Aim of this series: the biaxial strain in the (001) plane giving HfTi6N7 (I4/mmm) a volume per atom of 10.28 Å³ within 0.03 Å³, found from runs with PET-OMat-S in UPET. Runs were possible only at -2, -1, 0, +1 and +2 %.

Started at -2 %. Result: 9.70 Å³. Since the value was too low and stretching a crystal usually gives it more volume, the setting was moved to 0 %. That run gave 9.99 Å³. From a straight line through the last two points, the target lay at about +2.0 %. At +2 %, the nearest available setting, the result was 10.29 Å³. The result lay within the tolerance, so the search stopped there.